# Selecting among crystals of space group P3m1 that contain sulfur by minimum direct gap

Calculations with HSE06@PBE in GPAW are run on one candidate at a time to find which of 14 crystals of space group P3m1 that contain sulfur has a minimum direct gap of 1.8 eV, within 0.1 eV. Structural relaxation was done in a separate, earlier step with r2SCAN, and the values here were computed on the resulting structures. For every candidate, the mean atomic mass is known in advance and is listed in the following table.

```
candidate   mean atomic mass (u)
Mg2Zn2SeS3                    44
Zn2Hg2SeS3                    88
Zn2Cd4Se5S                    84
Zn3Cd3TeS5                    68
ZnCd2HgS4                     77
Zn2CdSeS2                     64
MgBeHgS3                      55
MgZn5Se3S3                    57
Cd4Te2SeS                    102
ZnHgSeS                       94
BePbS2                        70
Zn4SeS3                       55
MgCdSeS                       62
Mg2SeS                        40
```

In earlier results for crystals of space group P3m1 that contain sulfur, a smaller minimum direct gap mostly appears together with a higher mean atomic mass, and the search used this relation to decide which candidates to calculate. The first candidate is Zn2Hg2SeS3, which gives 1.2 eV. Since the value lies below the target, the search moves to a lower mean atomic mass and takes ZnCd2HgS4 (77 u), which yields 1.6 eV. A straight line through the last two results puts the target at a mean atomic mass of about 72 u. Of the candidates left, BePbS2 comes closest, with 70 u, and gives 1.8 eV. This crystal is therefore the one the search was looking for, found after three runs.